Calculations with PBEsol in VASP are used to find the strain along [001] under uniaxial stress at which the density of Sc2InN3 (C2/m) comes to 5.814 g/cm³, within 0.005 g/cm³. The available runs cover -1.5, -0.75, 0, +0.75 and +1.5 % and nothing in between.

The first run, at 0 %, gives 5.851 g/cm³. It is known that stretching a crystal usually lowers its density. With the current value too high, the search moves to +0.75 % and obtains 5.827 g/cm³. A straight line through the last two runs reaches the target at about +1.16 %. The nearest available setting is +1.5 %, which gives 5.803 g/cm³. The result for +0.75 % and the result for +1.5 % lie on either side of 5.814 g/cm³, and these two settings are neighbours, so nothing in between is available. Neither value is within the tolerance. The closest is 5.803 g/cm³, obtained with +1.5 %, and a straight line between the two results reaches the target at about +1.16 %.